Among 9 crystals that contain tin, we seek a longitudinal speed of sound of 6.5 km/s, within 0.1 km/s. Each trial is one MACE-MPA-0 calculation in MACE 0.3.16.

From earlier calculations, the candidates have the following values of volume per atom.

```
candidate  structure  volume per atom (Å³)
TiCo2SnO6         R3                  11.3
CuPdSnBi        P3m1                  21.3
MnSnSe3           R3                  24.9
NiCuPdSn        Pmmm                  14.5
Si7Ge7SnC        R3m                  21.0
CoNi6Sn       P4/mmm                  11.9
ZrNi2Sn     P6_3/mmc                  16.1
Ba2Sn3O8        C2/m                  16.8
LiLaSn2O6     P4/mmm                  13.5
```

Guide: in earlier results for crystals that contain tin, the longitudinal speed of sound is mostly lower where the volume per atom is larger.

Calculating MnSnSe3 first yields a longitudinal speed of sound of 3.1 km/s. Since the value is too low, TiCo2SnO6 follows, its volume per atom being smaller at 11.3 Å³. It yields 6.6 km/s. Its value matches 6.5 km/s within the tolerance, so this is the crystal looked for.